We want to find the biaxial strain in the (0001) plane at which TaNbN2 (P-6) has a density of 10.657 g/cm³, give or take 0.050 g/cm³. To get there, we run PET-MAD-S 1.6 in UPET. The runs are limited to -3, -1.5, 0, +1.5 and +3 %, with nothing in between.

At 0 %, the result is 10.886 g/cm³. We know that stretching a crystal usually lowers its density. With the current value too high, the sensible next step is +3 %, and that gives 10.380 g/cm³. The linear estimate from the last two runs puts the target at about +1.4 %. At +1.5 %, the nearest option, we get 10.628 g/cm³. That's within the tolerance of the target, so we can stop here.

All the runs we just went through are collected below, in the order they were made.

```
strain (%),density (g/cm³)
0,10.886
3,10.380
1.5,10.628
```